## Pressure as a control parameter for the band gap of In2SeS (R3m)

At which pressure does In2SeS (R3m) reach a band gap of 1.083 eV, within 0.020 eV? We determine this by r2SCAN+rVV10 calculations with VASP 6.6.1. Before these calculations, all structures were relaxed with PBE+D3(BJ). In this protocol, the allowed settings are fixed to 0, 2, 4 and 6 GPa. Intermediate settings cannot be run.

The first run, at 0 GPa, gives 0.883 eV. The first run used a setting at one end of the available range, and its result came out too low. Only settings on one side are left to try, so the next run uses 4 GPa. It gives 1.090 eV. Since this value is within the tolerance, we stop here, after two runs. Between the runs, an interpolation puts the exact target of 1.083 eV near 3.86 GPa.